### Determination of the thickness of a film with (001) faces at which Ti2N (I4_1/amd) attains a target surface energy

For Ti2N (I4_1/amd), the thickness of a film with (001) faces giving a surface energy of 2.136 J/m², with a tolerance of 0.004 J/m², was searched for. The calculations were carried out at the PBEsol level using VASP 6.6.1. The accessible settings are restricted to 4.4, 6.6, 8.8 and 11 Å, and no runs are possible at any other value.

At 11 Å, a value of 2.148 J/m² was obtained in the first run. A value above the target was obtained in the first run, which used a setting at one end of the range. The search is therefore continued on the one remaining side, with 8.8 Å. The result is 2.143 J/m². As the last step fell short in the correct direction, the next run was performed at 6.6 Å. It gave 2.134 J/m². This lies within the tolerance, and the search is ended.

A record of the runs, in the order in which they were made, is given below.

| thickness (Å) | surface energy (J/m²) |
|---|---|
| 11 | 2.148 |
| 8.8 | 2.143 |
| 6.6 | 2.134 |